At what share of In replaced by Sc does the effective electron mass of In2O3 (Pbcn) reach 0.398 mₑ, within 0.050 mₑ? Calculations with PBEsol in SIESTA 5.4.2 answer this. r2SCAN was used for the relaxation that preceded these calculations. Runs are possible only at 0, 25, 50, 75 and 100 %.

The first run, at 0 %, gives 0.129 mₑ. The result is too low, and the first run sat at the edge of the range. So only one direction is left. Running 25 % gives 0.249 mₑ.

The linear estimate from the last two runs is about 56 %. We take 50 %, the nearest available, and obtain 0.366 mₑ. This is within the tolerance. The search ends.